We look for the share of In replaced by Li that brings the maximum gap near the Fermi level of In2O3 (R-3c) to 2.06 eV, to within 0.05 eV, with PBEsol calculations run in the unnamed plane-wave code. Runs can be done only at 0, 3.57, 6.25 and 25 %.

The first run, at 6.25 %, gives 1.30 eV. Since one run cannot tell which way raises the value, the next run is at 3.57 %, giving 1.18 eV. A straight line through the last two runs reaches the target near 23.2 %. The nearest available setting is 25 %, which gives 2.04 eV. After three runs, the search ends at 25 % with 2.04 eV, which meets the target of 2.06 eV.